Which of 10 crystals of space group P2/c has a maximum zone-centre phonon frequency without LO shift of 399 cm⁻¹, within 20 cm⁻¹? To find out, the maximum zone-centre phonon frequency without LO shift is calculated with PBEsol in the unnamed code for one candidate at a time.

Values of the volume per atom, known from earlier calculations, are available for all candidates and are gathered below.

| candidate | volume per atom (Å³) |
|---|---|
| MgWSe4 | 23.1 |
| LaTaO4 | 13.5 |
| ScNbO4 | 11.5 |
| ZrTiO4 | 12.7 |
| ZrTiS4 | 20.9 |
| ScTaO4 | 11.5 |
| ZrTiSe4 | 23.3 |
| NiWO4 | 10.4 |
| NbInO4 | 12.0 |
| NbBiO4 | 13.1 |

For crystals of space group P2/c, earlier results link a larger volume per atom to a lower maximum zone-centre phonon frequency without LO shift in most cases. The choice of the next candidate follows this rule.

1. The search starts with ZrTiSe4. Its maximum zone-centre phonon frequency without LO shift is 259 cm⁻¹.
2. The result lies below the target. The next candidate therefore has a smaller volume per atom, namely ZrTiS4 at 20.9 Å³, and gives 402 cm⁻¹.

Since this falls within the tolerance, the search is complete and this crystal is the answer.